For WSiC2 (I-42d), we seek the biaxial strain in the (001) plane at which the density of states near the Fermi level comes to 0.625 states/eV per atom within 0.004 states/eV per atom, using PBEsol calculations in GPAW. Calculations are available only at -2, -1, 0, +1 and +2 %, so the answer must be chosen from these settings.

The search begins at +2 % with a value of 0.686 states/eV per atom.

The value from the first run, made at a limiting setting, exceeds the target. The search therefore continues on the only side left, where +1 % gives 0.650 states/eV per atom.

The last two points, joined by a straight line, meet the target at roughly +0.3 %. The closest available setting is 0 %, with a result of 0.624 states/eV per atom.

With this result inside the tolerance, the search stops.